# Determination of the share of C replaced by B at which MoSiC2 (P-4m2) attains a target lattice parameter c

The aim was to find the share of C replaced by B for which the lattice parameter c of MoSiC2 (P-4m2) equals 4.835 Å to within 0.003 Å. To this end, PET-OMAD-S calculations were run with UPET. No runs can be carried out except at 0, 6.25, 12.5 and 25 %.

The starting point was 25 %, for which 4.781 Å was found. A value below the target was obtained in the first run, which used a setting at one end of the range. The search is therefore continued on the one remaining side, with 6.25 %. The result is 4.835 Å. The target of 4.835 Å is thus met within the tolerance, and the search is ended after two runs.